## Finding a wanted maximum zone-centre phonon frequency without LO shift among crystals of 5 elements

This search asks which of 15 crystals of 5 elements reaches a maximum zone-centre phonon frequency without LO shift of 643.7 cm⁻¹, within 30.0 cm⁻¹. The maximum zone-centre phonon frequency without LO shift is computed for a single candidate at each step, with PET-OMat-S in UPET.

The candidates and their mean atomic mass, which is known in advance, are as follows.

```
candidate      structure  mean atomic mass (u)
GaIn3Sb2AsP           Pm                  95.4
Sc2AlIn2BN6           Cm                  36.8
Mg3Si2Ge2SnN8         P1                  31.6
Al2GaTlBAs5          R3m                  71.3
K2In2IBr2Cl         P4mm                  78.7
Mg2BeCd2HgS6          Pm                  56.3
BaSrZrVO6          F-43m                  46.3
CsLaTaFeO6         F-43m                  60.5
Cs2YInBrCl5         I4mm                  72.7
InGeSnSb3Te8          Pm                 120.9
BaNbCrPbO6         F-43m                  58.5
HfTiNbVN4           P2/m                  53.3
HfZn4Si2GeN8          P1                  42.6
LaMnTlMoO6         F-43m                  59.0
Ba2Ca2HgPd3O8     P4/mmm                  62.7
```

For crystals of 5 elements, earlier results suggest a simple guide: a higher mean atomic mass usually comes with a lower maximum zone-centre phonon frequency without LO shift. The first candidate is BaSrZrVO6, with a maximum zone-centre phonon frequency without LO shift of 774.0 cm⁻¹. With the result above the target, the next choice is BaNbCrPbO6, which has a higher mean atomic mass of 58.5 u. Its result is 761.9 cm⁻¹. Since the result is above the target, we pick a crystal with a higher mean atomic mass, namely Al2GaTlBAs5 (71.3 u). It gives 594.7 cm⁻¹. Drawing a straight line through the two latest results suggests a mean atomic mass of about 67.5 u. The closest remaining candidate is Ba2Ca2HgPd3O8 (62.7 u), which gives 614.4 cm⁻¹. With this result within the tolerance, we have found our crystal after four runs in total.